In this example we search 11 crystals of three elements for one with a density of 3.99 g/cm³, within 0.60 g/cm³. Each candidate's density is calculated in turn with PBEsol in VASP.

The following table gives the mean atomic mass of each candidate. These values are already known.

```
candidate  structure  mean atomic mass (u)
MnFe6Pd       P4/mmm                  62.1
Ga2InAu2    P6_3/mmc                 129.6
TaPt2Mo         Pmm2                 166.8
Al2Se2S           Cm                  48.8
Pt6Si2Ge       P-62m                 144.4
InAu10Bi          C2                 191.1
Mg2NCl          R-3m                  24.5
Zr2TiC      P6_3/mmc                  60.6
Cs3NaI4        Pm-3m                 116.2
CdPb5Te6        C2/m                 159.5
In2Ni3Ag3         Pm                  91.2
```

We can use earlier results for crystals of three elements here: those with a higher mean atomic mass mostly have a higher density, so this guides the choice. We start with Ga2InAu2, whose density comes out as 10.81 g/cm³. We are above the target, so we go to MnFe6Pd, whose mean atomic mass is lower at 62.1 u. This gives 8.85 g/cm³. The result is above the target, so the next candidate should have a lower mean atomic mass. We choose Mg2NCl, with 24.5 u, and get 2.94 g/cm³. If we draw a straight line through the last two results, the target falls at a mean atomic mass of roughly 31.2 u. The closest remaining candidate is Al2Se2S (48.8 u), which gives 3.46 g/cm³. That falls within the tolerance, so the search among the crystals is complete.